The aim here is to identify, among 11 crystals of three elements, a crystal whose effective hole mass equals 0.48 mₑ within 0.08 mₑ. Candidates are calculated one after another with v2-sregTM in VASP 6.6.1. The structures used here are those obtained from a previous relaxation with r2SCAN. The band gap of each candidate is known from earlier calculations and is listed below.

```
candidate     structure  band gap (eV)
V2MoO8             Cmm2          0.922
HfGeO3              R3m          3.671
Al5SbAs4           Imm2          1.055
HfSnO3              R3m          2.779
ZrPdGe     half-Heusler          0.615
HfPdGe     half-Heusler          0.540
YGaO3               R3c          4.179
Ta2MoO8            Cmm2          1.393
Nb2MoO8            Cmm2          1.413
Zn2TeSe            P3m1          0.851
Ga5SbAs4           Imm2          0.480
```

For crystals of three elements, earlier results suggest that a larger band gap usually accompanies a larger effective hole mass, and the candidates are chosen with this in mind. The search begins with Ta2MoO8, whose effective hole mass is calculated to be 2.41 mₑ. The result lies above the target. A candidate with a smaller band gap is therefore selected, namely Ga5SbAs4, at 0.480 eV, and its calculation yields 0.11 mₑ. A straight line through the preceding two results meets the target at a band gap of approximately 0.627 eV. The candidate closest to this is ZrPdGe, with 0.615 eV, and it yields 0.51 mₑ. Accordingly, this is the crystal that was looked for, and no further candidates need be examined.